The question is at which pressure the band gap of SrF2 (fluorite) reaches 7.17 eV, within 0.04 eV. Calculations with PBE in the unnamed code answer it. Only the settings -2, -1, 0, 0.7, 1.5, 3, 5 and 10 GPa are available for runs.

Starting at -1 GPa gives a value of 6.70 eV. This is too low. One run does not show which way to go. A second run at -2 GPa gives 6.61 eV. A straight line through the last two runs reaches the target at about 4.22 GPa. The nearest available setting is 5 GPa. It gives 7.15 eV. The tolerance is met. The search is complete after three runs.